## A search among crystals of three elements for a given minimum direct gap

Which of 12 crystals of three elements has a minimum direct gap of 0.943 eV, to within 0.100 eV? To answer this, candidates are calculated one after another with PBEsol, using VASP. Before the present calculations, PBE had been used to relax the crystal structures. The known values of mean atomic mass for the candidates are collected in the table below.

```
candidate  structure  mean atomic mass (u)
SrGeO3           R32                  41.6
K2GeAs2         Ibam                  60.1
LiTaO3           R3c                  47.2
LuScO3          R-3c                  53.6
ZrWO5           I4mm                  50.7
ScNbO4          Cmmm                  33.6
GeAs2S4         Pnma                  50.1
Li7TaO6           R3                  23.3
YAlN2            R3m                  36.0
ScAlAs2          R3m                  55.4
TaAlO4          Pbcn                  45.3
Na3NbSe4       I-43m                  59.7
```

The choice among the candidates draws on earlier results for crystals of three elements, in which those with a higher mean atomic mass mostly have a smaller minimum direct gap.

1. The first candidate is LuScO3, whose minimum direct gap comes out as 3.422 eV.
2. Since the value exceeds the target, the next candidate was chosen with a higher mean atomic mass. This is K2GeAs2, at 60.1 u, and the result was 0.854 eV.

The result matches the target of 0.943 eV, so this is the crystal that was looked for.